## Tuning the volume per atom of GaInAs2 (P3m1): a search over biaxial strain in the (11-20) plane

At which biaxial strain in the (11-20) plane does the volume per atom of GaInAs2 (P3m1) come to 25.30 Å³, within 0.04 Å³? Calculations with PBEsol, run in GPAW 26.7.0, are used to find out. Calculations are available only at -0.75, 0, +0.75 and +1.5 %.

Starting at 0 %, the result is 25.51 Å³. At this stage the result is too high. It is known that stretching a crystal usually gives it more volume, so the search moved to −0.75 %, which gave 25.28 Å³. That is close enough to the target of 25.30 Å³, and the search stops after two runs.